So we have 13 crystals of space group I4/mmm to pick from. Target elastic constant C13: 114.5 GPa, tolerance 8.0 GPa. Calculations are SevenNet-l3i5 in SevenNet, one crystal at a time. Each candidate has a known formation energy from earlier calculations. They are listed below.

\begin{tabular}{lr}
\hline
candidate & formation energy (eV/atom) \\
\hline
PtRhIr2 & 0.0075 \\
Cd4CCl4 & -0.3396 \\
Pt2BC2 & 0.9494 \\
Ag2BC2 & 1.1649 \\
Co2NiAg & 0.3114 \\
TaGa2Ni & -0.0731 \\
Al3Mo & -0.3766 \\
Ni3Os & 0.1040 \\
Fe2Ni & -0.0077 \\
Cd4CF4 & -1.1816 \\
HfTi2C3 & -0.8744 \\
Cd4CBr4 & -0.1647 \\
Li4CuF5 & -2.5189 \\
\hline
\end{tabular}

Earlier results on crystals of space group I4/mmm tell us something. Formation energies and elastic constants C13 mostly rise together there. A higher formation energy points to a higher elastic constant C13. That guides the search.

First candidate: Fe2Ni. Result: 143.2 GPa.

The value is too high, so we move to a lower formation energy. We take Cd4CCl4 (-0.3396 eV/atom) and get 42.1 GPa.

Linear estimate: a formation energy of about -0.1019 eV/atom. Closest remaining: TaGa2Ni, at -0.0731 eV/atom. Value: 118.0 GPa.

So this is the crystal we were looking for.